The question is at which share of Pd replaced by Pt the density of PdSe2 (Pa-3) reaches 9.1 g/cm³, within 0.1 g/cm³, and MACE-MPA-0 calculations in MACE are used to find it. The choice is restricted to 0, 25, 50, 75 and 100 %, since those are the only settings at which runs can be made.

The first run, at 50 %, gives 8.5 g/cm³.
The value is below the target. With only one run there is no way to know which direction helps, so a second calculation at 25 % follows and yields 7.8 g/cm³.
A straight line through the last two runs reaches the target at about 71 %. The nearest available setting is 75 %, which gives 9.1 g/cm³.
That is within the tolerance of the target, so the search stops here.